### Finding the pressure that gives LaGa2Ni (Cmmm) the mean nearest-neighbour distance we want

Our task is to find the pressure at which LaGa2Ni (Cmmm) has a mean nearest-neighbour distance of 2.61 Å, within 0.01 Å. We shall do this by running PBEsol calculations in SIESTA 5.4.2. You cannot pick any setting you like, though. A run can be carried out at 0, 3, 6, 9 and 12 GPa only.

We begin at 3 GPa, which gives 2.59 Å.

With the value currently too low, we can use the fact that pressure usually brings the atoms closer together. This points us to 0 GPa, which gives 2.61 Å.

This lies within the tolerance, so the search is finished after two runs.